Question: which of the 11 crystals that contain magnesium has a formation energy of -1.865 eV/atom, within 0.090 eV/atom? The formation energy is calculated with PBE in the unnamed code, one candidate at a time. Values of volume per atom from earlier calculations are as follows.

```
candidate,structure,volume per atom (Å³)
MgMnSe2,R3m,26.3
Mg2Cd4Se5S,P3m1,28.2
MgZn2CdO4,Amm2,13.9
MgSiO3,Pnma,8.4
MgPbS2,I4/mcm,22.3
MgZnGe2O6,R3,10.2
Li2MgZnAg4,R-3m,16.6
Mg3CdO4,P3m1,13.3
Mg3ZnSe3S,R3m,25.1
Mg6Zn2BN,P4/mmm,17.4
MgZn3Sb2S,P4/mmm,24.7
```

In earlier results for crystals that contain magnesium, the formation energy is mostly higher where the volume per atom is larger. This is used to select among the candidates.

For MgMnSe2, the first candidate, the formation energy is -0.816 eV/atom. Too high, so a crystal with a smaller volume per atom is next: Mg6Zn2BN, with volume per atom 17.4 Å³. It gives -0.017 eV/atom. Against the rule of thumb, Mg6Zn2BN moved the result away from the target. Volume per atom alone does not decide, and the search goes on. Since the last result is too high, the next candidate has a smaller volume per atom: MgSiO3, at 8.4 Å³, giving -2.583 eV/atom. A straight line through the last two results puts the target at a volume per atom of about 10.9 Å³. Nearest among those left: MgZnGe2O6 (10.2 Å³), which gives -1.816 eV/atom. The target is -1.865 eV/atom, and this crystal meets it. Total: four runs.